The aim is to find the biaxial strain in the (0001) plane at which the in-plane stress of Si5Ge (P3m1) reaches 3.230 GPa, within 0.400 GPa. Calculations with PBE in GPAW answer this. Runs could be carried out at -2, -1, +1 and +2 % and at no other setting.

A first calculation is made at -1 %. It yields -2.186 GPa. It is known that more stretching needs more tensile stress. With the current value too low, this fixes the side on which the next setting lies. The run at +1 % gave 2.031 GPa. The last two runs suggest, by a linear estimate, a setting of about +1.6 %. The closest available one is +2 %. It gives 3.908 GPa. The search ends without a setting that meets the target. The results for the neighbouring settings +1 % and +2 % enclose the target of 3.230 GPa. Both lie outside the tolerance. The better of the two is +2 %, which gives 3.908 GPa. Interpolating linearly between them gives about +1.6 % for the target.